Dependence of the volume per atom of Fe2CoNi3Pd2 (C2/m) on the biaxial strain in the (010) plane

Which biaxial strain in the (010) plane brings the volume per atom of Fe2CoNi3Pd2 (C2/m) to 12.465 Å³, within 0.020 Å³, was established by successive SevenNet-0 calculations with SevenNet. Calculations are available only at -0.8, 0, +0.8 and +1.6 %, so the search is confined to these settings.

The first calculation, at 0 %, gives 12.146 Å³. Because stretching a crystal usually gives it more volume, a result that is too low points to the side of the range where +0.8 % lies, and the run at that setting gave 12.295 Å³. Drawing a straight line through the last two points suggests a setting of about +1.71 %. The calculation at +1.6 %, the nearest possible value, gives 12.454 Å³. That result falls within the tolerance, which brought the search to an end.